How I picked one of the crystals that contain arsenic for its density

I wanted to find, among 8 crystals that contain arsenic, one with a density of 5.363 g/cm³ give or take 0.030 g/cm³. Each candidate was calculated in turn with RPBE+D3 in VASP 6.6.1.

The table below gives the known mean atomic mass of each candidate.

<table>
<tr><th>candidate</th><th>mean atomic mass (u)</th></tr>
<tr><td>AlInAs2 (Pmn2_1)</td><td>72.91</td></tr>
<tr><td>AlAs (zinc blende)</td><td>50.95</td></tr>
<tr><td>Ga4SbAs3 (P3m1)</td><td>78.18</td></tr>
<tr><td>AlInAs2 (P-4m2)</td><td>72.91</td></tr>
<tr><td>In4SbAs3 (P3m1)</td><td>100.73</td></tr>
<tr><td>InAs (zinc blende)</td><td>94.87</td></tr>
<tr><td>AlB3As4 (P-43m)</td><td>44.89</td></tr>
<tr><td>GaAs (zinc blende)</td><td>72.32</td></tr>
</table>

In earlier results for crystals that contain arsenic, the ones with a higher mean atomic mass mostly had a higher density, which is what I used here.

I began with AlInAs2 (Pmn2_1). Its density comes out at 4.664 g/cm³.

The value is too low, so InAs is tried next for its higher mean atomic mass of 94.87 u. It gives 5.370 g/cm³.

This crystal is the one I was searching for.